## Minimum direct gap of Bi4Te3Se2S (Pm) as a function of strain along [001] under uniaxial stress

Which strain along [001] under uniaxial stress brings the minimum direct gap of Bi4Te3Se2S (Pm) to 0.590 eV? We accept results within 0.006 eV. Each run is done with GPAW 26.7.0 at the revPBE level. We did not relax the structures again here. They had already been relaxed with PBE+D3(BJ). Runs are only possible at -3, -2, -1 and 0 %.

The search begins at 0 %, with a result of 0.642 eV. The opening run used one end of the settings. Its value is above what we want. Only the settings on one side can help now. With -1 %, the result is 0.606 eV. The direction was right, but the step was too small. The next run is at -3 %, and it gives 0.553 eV. From a linear estimate, the target lies at about -1.6 %. We pick -2 %, the nearest available setting, and get 0.577 eV. -2 % and -1 % are neighbours among the available settings. Their results bracket the target of 0.590 eV. Neither result is close enough. The better of the two is -2 %, which gives 0.577 eV. On a straight line between them, the target would sit at about -1.6 %.